# A target density among crystals of space group Pmm2

The workflow calculates the density of 12 crystals of space group Pmm2, one at a time. It stops when a result lies within 0.3 g/cm³ of 10.0 g/cm³. The calculations use MS2 in VASP.

The following table lists the mean atomic mass of the candidates, which is already known.

\begin{tabular}{lr}
\hline
candidate & mean atomic mass (u) \\
\hline
Ti2W2Si3Ge & 77.54 \\
TaNb3Bi4 & 161.95 \\
MgCdTeSe & 85.82 \\
Al2Ga2PN3 & 33.30 \\
Ta2W2Si3Ge & 110.81 \\
Ba2LaTaO6 & 69.05 \\
CaCdAsI & 88.58 \\
Al2B2PN3 & 18.57 \\
NbWSiGe & 94.37 \\
Ba2TaBiO6 & 76.06 \\
Hf2SN & 100.76 \\
MgMnTeSe & 71.45 \\
\hline
\end{tabular}

In earlier results for crystals of space group Pmm2, the mean atomic mass and the density mostly rise together. Candidates with a higher mean atomic mass are therefore expected to have a higher density. This guides the choice. The first candidate is Ba2TaBiO6. Its density comes out as 7.2 g/cm³. The value falls short of the target. A crystal with a higher mean atomic mass is chosen next: Ta2W2Si3Ge, at 110.81 u. It gives 12.1 g/cm³. Fitting a straight line to the last two results gives a mean atomic mass of about 95.92 u. Of the candidates left, NbWSiGe is closest, with 94.37 u. It yields 9.9 g/cm³. The sought crystal has been found. No further candidates are checked.